Calculations with PET-MAD-S 1.6 in UPET are used to find the pressure at which the lattice parameter b of Zr2HfTaSi4 (Pmmm) comes to 4.81 Å, allowing a deviation of 0.01 Å. The available settings are restricted to 0, 1.5, 3 and 4.5 GPa, and no intermediate values can be computed.

The initial run is made at 0 GPa. It gives 4.85 Å. The next run uses 3 GPa and gives 4.77 Å. This setting was chosen because the value so far was too high, and pressure usually shortens the lattice parameters. A linear estimate from the last two results places the target near 1.5 GPa. The run is therefore made at 1.5 GPa, the closest setting available, and yields 4.81 Å. The result is thus close enough to the target, and the search is complete after three runs.